To find the crystal among 10 crystals of space group Amm2 whose formation energy is -2.716 eV/atom, within 0.100 eV/atom, the candidates were calculated one by one with VASP at the r2SCAN level.

The mean nearest-neighbour distance of each candidate is already known from earlier calculations and is listed in the table below.

\begin{tabular}{lr}
\hline
candidate & mean nearest-neighbour distance (Å) \\
\hline
Sr2NbBiO6 & 2.0297 \\
CdAu2GeS4 & 2.3126 \\
Al3InO4 & 1.9316 \\
Y3Mg3AgAu2 & 2.8782 \\
TaNb5C6 & 2.2669 \\
Ag7Au2Sn3 & 2.9127 \\
Pb4Bi2PN & 2.7918 \\
KZr2AlO6 & 1.9622 \\
TaCr2WP4 & 2.3752 \\
VMoSi3Ge & 2.5756 \\
\hline
\end{tabular}

For crystals of space group Amm2, earlier results indicate that a larger mean nearest-neighbour distance usually goes together with a higher formation energy. This helped in deciding which candidate to try.

The first calculation was done for Ag7Au2Sn3, and the result is 0.099 eV/atom. Since the result is too high, I chose a crystal with a smaller mean nearest-neighbour distance next, namely Sr2NbBiO6 (2.0297 Å), and it gives -2.609 eV/atom. A linear estimate from the last two results places the target near a mean nearest-neighbour distance of 1.9948 Å. Among the candidates left, KZr2AlO6 is closest at 1.9622 Å, and its result is -3.090 eV/atom. This brings the search to an end without a result. The computed values and the rule behind the search point to a mean nearest-neighbour distance from 1.9622 Å to 2.0297 Å for the crystal we want, and the list of untried candidates contains nothing in that window. The closest we came was Sr2NbBiO6, at -2.609 eV/atom.